# Finding a crystal with a set density among crystals that contain boron

Among 10 crystals that contain boron, the aim was a density of 7.1 g/cm³ to within 0.3 g/cm³. Each candidate was calculated in turn with PBE in Quantum ESPRESSO 7.5.

The known mean atomic mass of all candidates is given below.

```
candidate	structure	mean atomic mass (u)
In2B2AsN3	Pmm2	46
W3MoB8	P3m1	61
Pd5B	I4/mmm	90
Y3ZrB8	P6/mmm	37
BN	wurtzite	12
YAg3B	Pm-3m	85
MoB	I4_1/amd	53
Al3BN4	Cm	18
YPd2B2C	I4/mmm	56
AlInB2N4	Pm	27
```

Among crystals that contain boron, earlier results had shown that the density was mostly higher where the mean atomic mass was higher. We used this to pick candidates. For the first candidate, YAg3B, the density came out as 7.8 g/cm³. The result was above the target, so W3MoB8 came next, at a lower mean atomic mass of 61 u. It gave 11.0 g/cm³. For W3MoB8, the value went the wrong way, which showed that the mean atomic mass was not the only factor. We carried on. Since the result was too high, we chose AlInB2N4, with a lower mean atomic mass of 27 u. It gave 4.3 g/cm³. From a straight line through the two latest results, the target lay near a mean atomic mass of 41 u. We took Y3ZrB8, at 37 u, and obtained 5.3 g/cm³. Following a straight line through the last two points to a mean atomic mass of about 55 u, we chose YPd2B2C (56 u). The result was 7.2 g/cm³. It met the target of 7.1 g/cm³, so no further crystals were examined.